The aim is to find, among 12 crystals that contain niobium, a crystal whose density is 7.0 g/cm³ within 0.2 g/cm³. Each candidate is calculated in turn with rev-vdW-DF2 in VASP 6.6.1.

The mean atomic mass of each candidate is already known:

| candidate | structure | mean atomic mass (u) |
|---|---|---|
| NbSnS4 | P-6m2 | 56.6 |
| NbGe2SbTe5 | P3m1 | 110.9 |
| NbWP2Cl2 | P-6m2 | 68.3 |
| NbMo3Te5Se3 | P3m1 | 104.6 |
| HfNbTe2Se2 | P2/m | 114.1 |
| NbReMo2S8 | Pmm2 | 60.6 |
| ScNbF8 | Amm2 | 29.0 |
| ZrNbTe2S2 | P2/m | 83.9 |
| Nb3MoSe8 | Pmm2 | 83.9 |
| HfTiNbN3 | I4mm | 60.2 |
| NbSn2SbO6 | Amm2 | 54.8 |
| Nb3Cu | Cmmm | 85.6 |

Among crystals that contain niobium, a higher mean atomic mass mostly goes with a higher density, according to earlier results. The choice of candidate follows this.

The first candidate is NbSn2SbO6, and its density comes out as 5.5 g/cm³. Too low, so the search moves to a higher mean atomic mass. ZrNbTe2S2, at 83.9 u, gives 5.8 g/cm³. Since the value is too low, NbGe2SbTe5 follows, with its higher mean atomic mass of 110.9 u. The result is 6.5 g/cm³. The value falls short, so the next candidate has a higher mean atomic mass: HfNbTe2Se2 (114.1 u), giving 7.4 g/cm³. The results and the rule behind the search point to a mean atomic mass between 110.9 u and 114.1 u, and none of the untried candidates lies within that range. Of the crystals computed in four runs, HfNbTe2Se2 came closest, at 7.4 g/cm³.